We have 12 crystals that contain gallium and want one with a mean nearest-neighbour distance of 2.2147 Å, give or take 0.0300 Å. The mean nearest-neighbour distance is calculated with PET-OMat-S, using UPET 0.3.1, for one crystal at a time.

To guide the search we use the mean atomic mass, already known for each candidate and listed below.

| candidate | mean atomic mass (u) |
|---|---|
| Al3GaSb2As2 (Pm) | 68 |
| MnGaCu2Te4 (I-4) | 95 |
| AlGa2In2As5 (Cm) | 77 |
| AlGa4Sb5 (Cm) | 91 |
| LuGaIn2O6 (P-6m2) | 57 |
| GaIn2SbAs2 (I-4m2) | 95 |
| Al2Ga2Sb3P (P3m1) | 74 |
| Zn4GaInO7 (P6_3/mmc) | 43 |
| Ga2InN3 (I-4m2) | 49 |
| AlGa7Au4 (Amm2) | 109 |
| ScTaGa2As2 (F222) | 86 |
| AlGa3Sb2P6 (P1) | 55 |

Among crystals that contain gallium, a higher mean atomic mass has mostly gone with a larger mean nearest-neighbour distance in earlier results. This tells us where to look first.

We begin with ScTaGa2As2, which gives 2.6974 Å.

To bring the result down, we pick a crystal with a lower mean atomic mass, namely Ga2InN3 at 49 u. The calculation gives 2.0139 Å.

Drawing a straight line through the two latest results, we expect the target at a mean atomic mass of about 60 u. We take LuGaIn2O6, at 57 u, and obtain 2.0874 Å.

That is too low, so we turn to a crystal with a higher mean atomic mass: Al3GaSb2As2, with 68 u. It gives 2.5427 Å.

After four runs, the search ends without a match. The results so far, together with the rule that guided the search, place the wanted crystal at a mean atomic mass between 57 u and 68 u, but none of the untried candidates falls in that range. The closest result was that of LuGaIn2O6, at 2.0874 Å.